This section looks for a crystal among 13 crystals that contain oxygen whose Debye temperature is 474.4 K, give or take 20.0 K. Candidates are calculated one by one with SevenNet-l3i5 in SevenNet. The volume per atom of every candidate is already known from earlier calculations. The table below collects these values.

| candidate | structure | volume per atom (Å³) |
|---|---|---|
| Ca2TiMnO6 | Fm-3m | 11.275 |
| Hf2SiSnO8 | Immm | 11.462 |
| LiBiO2 | R-3m | 13.759 |
| HfTi2VO8 | P-1 | 11.099 |
| BaSrHf2O6 | P4/mmm | 14.517 |
| YInSi2O7 | C2 | 12.864 |
| NaLaTiO4 | I4mm | 13.154 |
| SnSiO3 | P2/c | 13.995 |
| Ba5Se4O | I4/mmm | 34.560 |
| Sr5CdO6 | Pmmm | 16.948 |
| Zr2TiSiO8 | Cmmm | 11.281 |
| Y2CdSiO6 | R-3 | 12.166 |
| Hf2TiO6 | C222 | 23.329 |

Looking at earlier results for crystals that contain oxygen, a larger volume per atom usually comes with a lower Debye temperature. The search makes use of this.

The first candidate is Ca2TiMnO6, with a Debye temperature of 692.1 K.

Too high, so a larger volume per atom is called for. The next choice is Sr5CdO6, at 16.948 Å³, and it yields 392.2 K.

A linear estimate from the last two results points to a volume per atom near 15.393 Å³. The nearest remaining candidate is BaSrHf2O6, at 14.517 Å³, which yields 478.3 K.

That settles it: this is the crystal the search set out to find.